We want to find the share of P replaced by As at which the density of AlP (wurtzite) reaches 2.307 g/cm³, within 0.060 g/cm³. To answer this, we run SevenNet-l3i5 calculations in SevenNet. We are restricted here to a fixed set of settings, namely 0, 16.7, 66.7, 83.3 and 100 %.

A first run at 100 % gives a value of 3.593 g/cm³. Too high at the first, end-of-range setting. That leaves settings on one side only. The next, 83.3 %, gives 3.417 g/cm³.

We moved in the right direction but did not go far enough. The next run is at 16.7 %, further on, and gives 2.552 g/cm³. That step helped, though not enough, so we continue to 0 %. The result there is 2.307 g/cm³. That lies close enough to the target of 2.307 g/cm³, and the search is complete after four runs.

For reference, here are all of these runs again, in the order in which they were made.

<table>
<tr><th>share replaced (%)</th><th>density (g/cm³)</th></tr>
<tr><td>100</td><td>3.593</td></tr>
<tr><td>83.3</td><td>3.417</td></tr>
<tr><td>16.7</td><td>2.552</td></tr>
<tr><td>0</td><td>2.307</td></tr>
</table>